The goal is a volume per atom of 10.15 Å³ for Hf2SiGeO8 (I-4), within 0.01 Å³. We change the strain along [100] under uniaxial stress and calculate the volume per atom with MACE-MPA-0, using MACE 0.3.16. The available settings are -3, -1.5, 0, +1.5 and +3 %. No other values can be used.

First we calculate at 0 %. This gives 10.25 Å³.

So far the result is too high. We use a known fact here: stretching a crystal usually gives it more volume. This points to −1.5 %, which gives 10.20 Å³.

From the last two runs, a straight line points to about −3.0 %. We use −3 %, the nearest available setting. The result is 10.15 Å³.

This is within the tolerance, so the search ends.